We want the strain along [11-20] under uniaxial stress at which WMoS4 (P-6m2) has a density of 6.560 g/cm³, with a tolerance of 0.010 g/cm³. Each run is a PBE+D3(BJ) calculation in VASP. Runs can be done at -2.4, -1.2, 0, +1.2 and +2.4 %, and at no other setting.

Run 1 is at +2.4 % and gives 6.415 g/cm³. At this point the result is too low. It is known that stretching a crystal usually lowers its density. Applying this, the next setting is +1.2 %, and the run gives 6.462 g/cm³. A linear estimate from the last two runs puts the target near -1.3 %. We use the closest available setting, -1.2 %. It gives 6.564 g/cm³. No further runs are needed, because this value is within the tolerance. In total, the search took three runs.